Finding the thickness of a film with (10-11) faces that gives LiNbO3 (R-3) the wanted mean nearest-neighbour distance

The task is to find the thickness of a film with (10-11) faces at which the mean nearest-neighbour distance of LiNbO3 (R-3) reaches 1.8934 Å, within 0.0020 Å. We answer this with SevenNet-0+D3(BJ) calculations in SevenNet. You can pick from 4.3, 8.7, 13 and 17.3 Å, and no other settings are possible for the runs.

Starting at 4.3 Å, we obtain 1.8838 Å. The first run used the setting at one end of the range, and its result was too low. That leaves only the settings on one side, so the next run uses 13 Å, which gives 1.9109 Å. The runs at 4.3 Å and 13 Å bracket the target. We go to 8.7 Å, between them, and get 1.8920 Å. That falls within the tolerance, so the search is finished.

To keep track of what was done, the runs are summarised here in the order they were made.

| thickness (Å) | mean nearest-neighbour distance (Å) |
|---|---|
| 4.3 | 1.8838 |
| 13 | 1.9109 |
| 8.7 | 1.8920 |